**Searching crystals that contain titanium for the desired maximum zone-centre phonon frequency without LO shift**

The aim here is to find which of 13 crystals that contain titanium has a maximum zone-centre phonon frequency without LO shift of 621.1 cm⁻¹ within 20.0 cm⁻¹, calculating the maximum zone-centre phonon frequency without LO shift with PBE in VASP 6.6.1 for one candidate at a time. Known values of the mean atomic mass for all candidates are collected in the following table.

```
candidate,structure,mean atomic mass (u)
TiTaCu2,Heusler,89.0
TiO2,P4_2/nmc,26.6
RbNaTiF6,F-43m,30.0
ZrTiSn2O6,Pmm2,47.3
TiGa2Ag,Heusler,73.8
TiCr2Mo,Heusler,62.0
TiCo2Mo,Heusler,65.4
Ca2ZrTiO6,Amm2,31.5
TiNbAl6,Cmmm,37.8
LuTiSi,P4/nmm,83.6
TiNb2N3,I4/mmm,45.9
CaTiO3,P4mm,27.2
Mg2TiSnO6,P4mm,31.1
```

The choice of candidates was guided by a trend seen earlier for crystals that contain titanium: where the mean atomic mass is higher, the maximum zone-centre phonon frequency without LO shift is mostly lower.

The first calculation, for RbNaTiF6, gives a maximum zone-centre phonon frequency without LO shift of 577.9 cm⁻¹. Being too low, the result leads to TiO2, a candidate with a lower mean atomic mass of 26.6 u. Its calculation gives 633.2 cm⁻¹. That matches 621.1 cm⁻¹ within the tolerance, so this crystal is the one being looked for.